The question was at which biaxial strain in its plane the mean nearest-neighbour distance of Ta2PdS6 (single layer) would reach 2.4343 Å, within 0.0030 Å. Calculations with PBE in CP2K 2026.2 were used to answer it. Calculations could be performed at 0, +0.8, +1.6 and +3.2 %, and at these settings alone.

At +0.8 %, the first calculation yielded 2.4230 Å. The current result was too low. As stretching a crystal usually moves its atoms apart, the setting was moved to +3.2 %, where the value came out at 2.4428 Å. The last two runs, joined by a straight line, pointed to about +2.17 %. The next run was therefore made at +1.6 %, the nearest setting available, and gave 2.4291 Å. The results for +1.6 % and +3.2 %, two neighbouring settings, bracketed the target of 2.4343 Å without either lying within the tolerance, so no setting was found. The closest result, 2.4291 Å, came from +1.6 %. A linear estimate put the crossing at about +2.21 %.